Using PBE in SIESTA, the formation energy is calculated for candidates from 14 crystals of 5 elements in turn until one lies within 0.100 eV/atom of −2.131 eV/atom.

The table lists the mean nearest-neighbour distance of each candidate, taken from earlier calculations.

```json
[
  {"candidate": "BaZrNbPbO6", "structure": "Pmm2", "mean nearest-neighbour distance (Å)": 2.20},
  {"candidate": "Y4Hf2TiSnO14", "structure": "C2/m", "mean nearest-neighbour distance (Å)": 2.10},
  {"candidate": "Ag2As2TeSe2S3", "structure": "Cm", "mean nearest-neighbour distance (Å)": 2.46},
  {"candidate": "Zn2Cd2GePbO8", "structure": "Pmm2", "mean nearest-neighbour distance (Å)": 2.04},
  {"candidate": "SrCaTiRuO6", "structure": "Pmmm", "mean nearest-neighbour distance (Å)": 2.11},
  {"candidate": "Al4GaIn2As6P", "structure": "Cm", "mean nearest-neighbour distance (Å)": 2.49},
  {"candidate": "ScAl2GaSiO8", "structure": "Cm", "mean nearest-neighbour distance (Å)": 1.85},
  {"candidate": "Ti4Ni2PdPtSi4", "structure": "Pm", "mean nearest-neighbour distance (Å)": 2.44},
  {"candidate": "CsRbNa4B2O6", "structure": "Pmm2", "mean nearest-neighbour distance (Å)": 1.90},
  {"candidate": "Al3Ga2InP5N", "structure": "Cm", "mean nearest-neighbour distance (Å)": 2.26},
  {"candidate": "BaCaHfTiO6", "structure": "F-43m", "mean nearest-neighbour distance (Å)": 2.17},
  {"candidate": "NiPd2PtSi3Ge", "structure": "Pm", "mean nearest-neighbour distance (Å)": 2.42},
  {"candidate": "CsYCdTe2Se", "structure": "Cmcm", "mean nearest-neighbour distance (Å)": 2.99},
  {"candidate": "MgZn2HgSe2S2", "structure": "P1", "mean nearest-neighbour distance (Å)": 2.46}
]
```

Earlier results for crystals of 5 elements show that those with a larger mean nearest-neighbour distance mostly have a higher formation energy. This guides the choice of the next candidate. The first candidate is Al3Ga2InP5N, with a formation energy of −0.464 eV/atom. The result is too high, so the next candidate has a smaller mean nearest-neighbour distance: CsRbNa4B2O6, at 1.90 Å. It gives −2.087 eV/atom. The calculation for CsRbNa4B2O6 gives −2.087 eV/atom, which meets the target of −2.131 eV/atom after two runs.